Which of 12 crystals of two elements has a minimum direct gap of 1.048 eV, within 0.100 eV? Runs with PBE in PySCF test one candidate at a time. The structures used here come from a relaxation with LDA. That step came first. Known mean atomic mass of the candidates:

\begin{tabular}{lrr}
\hline
candidate & structure & mean atomic mass (u) \\
\hline
SnO2 & rutile & 50.2 \\
Y2O3 & P-3m1 & 45.2 \\
La2O3 & P-3m1 & 65.2 \\
SnS2 & I-42d & 60.9 \\
In2Se3 & P6\_1 & 93.3 \\
K2Se & antifluorite & 52.4 \\
TiO2 & rutile & 26.6 \\
MoSn2 & P6\_222 & 111.1 \\
SnO2 & Fd-3m & 50.2 \\
PbSe & rock salt & 143.1 \\
Ga2O3 & P-3m1 & 37.5 \\
TiO2 & Fd-3m & 26.6 \\
\hline
\end{tabular}

Earlier results for crystals of two elements show a trend. Those with a higher mean atomic mass mostly have a smaller minimum direct gap. This guides the choice of candidates. First candidate: K2Se. Its minimum direct gap comes out at 2.658 eV. This is too high. The next choice is In2Se3, whose mean atomic mass is higher, at 93.3 u. It gives 1.068 eV. It matches 1.048 eV within the tolerance. The search ends with this crystal.